For NaTaO3 (cubic perovskite), the mean nearest-neighbour distance depends on shear strain between [110] and [001]. The aim is a value of 2.120 Å, within 0.001 Å. The calculations are done with LDA in VASP 6.6.1. The settings at which a calculation may be performed are restricted to 0, +1.5, +3 and +4.5 %.

The search begins at +4.5 %. There the value is 2.116 Å. The first value was too low. It came from a setting at the end of the range. Every other setting lies on the same side. We try +3 % and get 2.119 Å. This result is within the tolerance. In total the search used two runs.